## Finding the strain along the line at right angles to a shortest lattice vector under uniaxial stress at which In8Te2Se5S (single layer) reaches a set minimum direct gap

This search concerns In8Te2Se5S (single layer): which strain along the line at right angles to a shortest lattice vector under uniaxial stress gives a minimum direct gap of 2.248 eV, within 0.020 eV? Each run is an HSE06@PBE calculation in GPAW. The geometries were taken from an earlier relaxation with PBEsol. Only the settings -3, -1.5, 0, +1.5 and +3 % are available, so the search is limited to these values.

First setting: -3 %. Result: 2.423 eV.

The value from the first run, made at the extreme setting, is too high. With only one direction left, we take -1.5 % next. The result is 2.337 eV.

Following a straight line through the two latest results, the target should lie near +0.1 %. The run at 0 %, the nearest setting, gives 2.240 eV.

The result matches the target within the tolerance, so we stop here.